At what biaxial strain in the (001) plane is the band gap of Al3AsP2 (Imm2) 2.10 eV, to within 0.01 eV? We find out with HSE06@PBE calculations in GPAW 26.7.0. The crystal structures come from an earlier relaxation with LDA. Runs are possible only at 0, +0.8, +1.6 and +2.4 %.

At 0 %, the first result is 2.13 eV.

The first run sits at an end of the available range, and its value is too high. This leaves settings on one side only. The next run uses +1.6 % and gives 2.00 eV.

The results at 0 % and +1.6 % bracket the target, so +0.8 %, between them, comes next and gives 2.10 eV.

This meets the target of 2.10 eV within the tolerance, and the search stops.